Among 13 crystals that contain nickel, the search looks for a density of 19.06 g/cm³, allowing 0.20 g/cm³. Each candidate is calculated separately with PBE in the unnamed code. Known beforehand for all candidates is the mean atomic mass, given here:

```
candidate   structure  mean atomic mass (u)
HfNiO4         P6/mmm                    50
Al3NiSn        P4/mmm                    52
NiH3       Cu3Au type                    15
NiGe3      Cu3Au type                    69
Ni3O            Im-3m                    48
Al5Co2Ni3      P4/mmm                    43
Ni3Si           Im-3m                    51
FeNi2          rutile                    58
Al3Co2Ni       P4/mmm                    43
NiPt5           P-3m1                   172
Fe4Ni4H        P4/mmm                    51
NiSbH        P6_3/mmc                    60
NiPt3Si4           R3                    95
```

For crystals that contain nickel, earlier results link a higher mean atomic mass to a higher density in most cases. Candidates are chosen with this in mind.

First, Al3NiSn is calculated. Result: 4.52 g/cm³. The value is too low. The candidate NiPt5 has a higher mean atomic mass, 172 u, and its result is 19.18 g/cm³. With this result inside the tolerance, the crystal is identified and the search is complete after two runs.